# In search of the right strain along [001] under uniaxial stress: the volume per atom of Al3InN4 (I4/mmm)

At which strain along [001] under uniaxial stress does the volume per atom of Al3InN4 (I4/mmm) reach 9.759 Å³, within 0.005 Å³? Calculations with SevenNet-l3i5 in SevenNet 0.13.0 are used to answer this question. Within this study, a crystal can be computed at -1.2, 0, +1.2 and +2.4 % only.

A first calculation at −1.2 % yields 9.733 Å³. It is well established that stretching a crystal usually gives it more volume. As the current result was too low, the setting +1.2 % was the sensible next choice, and it returned 9.792 Å³. The two latest results, joined by a straight line, suggest about −0.1 %. At 0 %, the closest available value, the calculation gives 9.760 Å³. The result falls within the tolerance, which concludes the search.